Calculations with MACE-MPA-0+D3(BJ) in MACE 0.3.16 were run on one candidate at a time to find which of 14 crystals of space group Cc had a density of 4.31 g/cm³, within 0.08 g/cm³.

The table below gives the known mean atomic mass of each candidate.

```
candidate	mean atomic mass (u)
In2S3	65.2
Na4SnO3	32.3
Zn4Se3S	66.3
Ga2S3	47.1
AlIn2P3	58.3
Cu2GeSe3	72.8
In3AsP2	80.2
NbCuO3	40.9
SiGeN2O	28.9
Mg2SiGeO6	24.5
Ga3SbAs2	80.1
Al3InAs4	61.9
SnSiO4	35.1
ZnSnAsP	72.5
```

The choice was guided by earlier results for crystals of space group Cc: in most of them, a higher mean atomic mass came with a higher density.

1. The first candidate was AlIn2P3, with a density of 4.06 g/cm³.
2. Being too low, the value called for a crystal with a higher mean atomic mass. In2S3, at 65.2 u, was chosen and gave 4.33 g/cm³.

Its result lay close enough to the target of 4.31 g/cm³, so this was the crystal that was looked for.